Finding the strain along [100] under uniaxial stress that gives SrSnO3 (Imma) a chosen density

The aim is to find the strain along [100] under uniaxial stress at which SrSnO3 (Imma) has a density of 6.040 g/cm³, within 0.004 g/cm³. The runs use PBE in VASP. Runs can be made at 0, +0.8, +1.6 and +2.4 % only.

The first run is made at 0 %. The result is 6.123 g/cm³.

The result so far was too high. Since stretching a crystal usually lowers its density, the next run used +1.6 %. It gave 6.069 g/cm³.

A straight line through the last two runs reaches the target at about +2.46 %. The nearest available setting is +2.4 %. It gives 6.042 g/cm³.

This is close enough to the target. The search took three runs in all.